Finding the biaxial strain in the (001) plane that gives PbS (rock salt) a desired minimum direct gap

Suppose we need the minimum direct gap of PbS (rock salt) to be 0.253 eV, within 0.008 eV. Calculations with PBEsol in CP2K tell us which biaxial strain in the (001) plane achieves this. Calculations are available only at the following settings: 0, +1, +2 and +3 %.

The search opens with a run at 0 %, which gives 0.194 eV.

The opening run was placed at the edge of the range of settings. Its result fell short of the target, which leaves only the settings on one side to explore. Moving to +1 % gives 0.255 eV. With that, the target is met within the tolerance, and the search ends.